Screening crystals that contain chlorine by minimum optical phonon frequency

Which of 10 crystals that contain chlorine has a minimum optical phonon frequency of 35.59 cm⁻¹, to within 4.00 cm⁻¹? The minimum optical phonon frequency is calculated with PBE+D3(BJ) in GPAW, one candidate at a time.

The table lists the mean atomic mass of each candidate, which is already known.

```
candidate         structure  mean atomic mass (u)
ZnCdCl4                P2/m                  53.3
CsHgCl3    cubic perovskite                  88.0
Mg2AsCl                 R3m                  39.7
BeCl2                  Ibam                  26.6
TiPbCl6                  R3                  58.5
YScCl6                   R3                  43.3
TiAsCl                 P3m1                  52.7
ScNbP2Cl2                Pm                  45.1
AlClO                  Pmmn                  26.1
AlAgCl4                C2/m                  46.1
```

Among crystals that contain chlorine, a higher mean atomic mass has mostly gone with a lower minimum optical phonon frequency in earlier results. The search uses this as a guide, within crystals that contain chlorine.

1. The first candidate is YScCl6, with a minimum optical phonon frequency of 61.85 cm⁻¹.
2. Too high. The next candidate should have a higher mean atomic mass, so ZnCdCl4 (53.3 u) is tried. It gives 54.32 cm⁻¹.
3. Above the target, so the search moves to a higher mean atomic mass. TiPbCl6, with 58.5 u, gives 35.38 cm⁻¹.

Having found the crystal that meets the target, the search stops after three runs.